Selecting from crystals of space group I4mm by elastic constant C11

Which of 14 crystals of space group I4mm has an elastic constant C11 of 387.68 GPa, within 10.00 GPa? We calculate the elastic constant C11 for one candidate at a time, with MACE-MPA-0 in MACE. The table below shows the volume per atom for each candidate, taken from earlier calculations.

```
candidate,volume per atom (Å³)
Ca4SbPO,24.5
EuGaRu2As,19.0
BaSrIrO4,15.1
CoNi2Mo2,12.8
CoNiRu,12.0
HfVCrN3,10.1
Al3CuRu,13.6
Sr3NbAlO7,13.8
LaInRh2Pb,23.6
ZrHfCrN3,11.1
HfGaNi2As,14.7
CoNiMo,12.5
VCoRuSi6,14.2
Fe2CoNi2,11.4
```

We draw on earlier results for crystals of space group I4mm. In these, a larger volume per atom mostly means a lower elastic constant C11. That steers the choice. The search begins with Ca4SbPO, at an elastic constant C11 of 95.10 GPa. The result lies below the target. The next candidate needs a smaller volume per atom. We take CoNiRu (12.0 Å³) and get 387.82 GPa. This crystal fits the target of 387.68 GPa. We end the search here.